Sought: the biaxial strain in the (111) plane at which AlN (rock salt) has a density of 4.24 g/cm³, within 0.02 g/cm³. Calculations with PBEsol in VASP. The available settings are limited to -2, -1, 0, +1 and +2 %.

The first run, at 0 %, gives 4.11 g/cm³. The value so far is too low. Since stretching a crystal usually lowers its density, the next setting is -1 %, which gives 4.19 g/cm³.

By a straight line through the last two runs, the target lies at about -1.6 %. Run at -2 %, the nearest available: 4.27 g/cm³. The available settings cannot reach 4.24 g/cm³ within tolerance. It falls between the results for the neighbours -2 % and -1 %, of which -2 % is nearer at 4.27 g/cm³. Linear interpolation suggests a setting of about -1.6 %.